# Which value of the share of Al replaced by Sc gives AlN (zinc blende) the wanted density

Using PBE in VASP 6.6.1, we searched for the share of Al replaced by Sc at which AlN (zinc blende) has a density of 3.323 g/cm³, within 0.006 g/cm³. Only 0, 25, 50, 75 and 100 % are available as settings for the runs.

The first run, at 50 %, gives 3.297 g/cm³. This is too low. To find the direction, we made a second run at 100 %, which gives 3.340 g/cm³.

A straight line through the last two runs points to about 80 %. The run at 75 %, the nearest setting, gives 3.326 g/cm³. The target was 3.323 g/cm³, and this result is within the tolerance. The search ended after three runs.